Among 13 crystals of space group Imm2, which one has a minimum direct gap of 0.80 eV, within 0.07 eV? r2SCAN+rVV10 calculations in VASP are run for one candidate at a time. Relaxation of the structures was done earlier, with PBE. Known mean atomic mass for each candidate:

```
candidate   mean atomic mass (u)
MgZnCdO3                    41.7
Ga3SbAsP                    72.8
Cd2HgTe3                   134.7
Na4P3Br3                    42.5
AlGa2Sb2As                  80.8
LuAlGaN3                    52.3
In2Se3                      93.3
AlGa2P2N                    40.4
Al3SbAsP                    51.4
YAlInN3                     45.5
YGaInN3                     52.6
ScAlGaN3                    30.6
InSbTeS2                    85.7
```

For crystals of space group Imm2, earlier results indicate that the minimum direct gap is mostly smaller where the mean atomic mass is higher. The search uses this to decide which candidate to try.

The first candidate is InSbTeS2. Its minimum direct gap is 0.31 eV. This is too low. The next candidate is Ga3SbAsP, whose mean atomic mass is lower, at 72.8 u. It gives 0.44 eV. The last two results, joined by a straight line, point to a mean atomic mass of about 37.1 u. AlGa2P2N, at 40.4 u, is the closest left. It gives 0.67 eV. Too low, so the search moves to a lower mean atomic mass. ScAlGaN3 has 30.6 u and gives 2.51 eV. No match found. Going by the results so far and the search rule, the wanted crystal should have a mean atomic mass from 30.6 u to 40.4 u. No untried candidate has a mean atomic mass in this range. The closest result was 0.67 eV, for AlGa2P2N.